The maximum zone-centre phonon frequency without LO shift of RuSn2 (I4/mcm) as a function of biaxial strain in the (110) plane

Calculations with HSE06 in the unnamed code are used to answer one question: at which biaxial strain in the (110) plane does RuSn2 (I4/mcm) reach a maximum zone-centre phonon frequency without LO shift of 247.77 cm⁻¹, within 2.00 cm⁻¹? Runs can only be made at -2, -1, 0, +1 and +2 %.

A first calculation at 0 % gives 238.99 cm⁻¹.

This falls short of the target. A single run cannot tell us which way to move, so we add a run at -1 %. It gives 248.10 cm⁻¹.

That value is near enough to the target, so we stop after two runs.

An interpolation between the runs puts the exact value of 247.77 cm⁻¹ at about -0.96 %.